Calculations with PBE+U in VASP 6.6.1 are run on one candidate at a time to find which of 8 crystals of two elements has an elastic constant C44 of 21.5 GPa, within 0.6 GPa.

The following table lists the candidates together with their volume per atom, which earlier calculations had already provided.

| candidate | structure | volume per atom (Å³) |
|---|---|---|
| CdSe | zinc blende | 29.820 |
| CuBr | zinc blende | 23.891 |
| ZnSe | zinc blende | 23.162 |
| MgSe | zinc blende | 26.898 |
| Cu2S | Pn-3m | 20.420 |
| HgSe | zinc blende | 30.828 |
| Cu2O | Pn-3m | 13.090 |
| CuCl | zinc blende | 20.297 |

Earlier results for crystals of two elements show that those with a larger volume per atom mostly have a higher elastic constant C44, and this guided the choice of candidates.

The first candidate is Cu2S, which gives 5.5 GPa.

The result is too low. A crystal with a larger volume per atom is chosen next, namely CdSe, with 29.820 Å³, and the calculation gives 21.8 GPa.

This crystal is therefore the one the search was looking for, found after two runs.